For Al3Cu2Pt (Fmm2), the pressure is sought at which the lattice parameter a equals 4.5953 Å within a tolerance of 0.0020 Å. The lattice parameter a is calculated with PBEsol using VASP. Calculations are available only at 0, 1.5, 3 and 4.5 GPa.

The search begins at 0 GPa, where the result is 4.6380 Å. The value obtained so far is too high. Since pressure usually shortens the lattice parameters, the next setting is 3 GPa, which gives 4.6084 Å.

On a linear estimate from the last two points, the target would be met at about 4.3 GPa. A run at 4.5 GPa, the nearest setting available, gives 4.5947 Å. This is within the tolerance of the target, and the search ends here.